Using UPET with PET-OMat-S, we looked for the biaxial strain in the (0001) plane at which GaInO3 (R32) attains a density of 6.709 g/cm³, accepting results within 0.010 g/cm³. Runs are available at -2.25, -1.5, -0.75 and 0 % and at no other settings.

Our first calculation was done at 0 %. It yields 6.632 g/cm³. The value so far is too low. Since stretching a crystal usually lowers its density, the next run moved to −1.5 %, which gave 6.739 g/cm³. The linear estimate based on the last two runs is about −1.08 %. Running at −0.75 %, the nearest setting on offer, gives 6.685 g/cm³. We could not find a setting within the tolerance of the target. The neighbouring settings −1.5 % and −0.75 % give results on either side of 6.709 g/cm³, and −0.75 % is the closer one at 6.685 g/cm³. A linear estimate between them reaches the target near −1.08 %.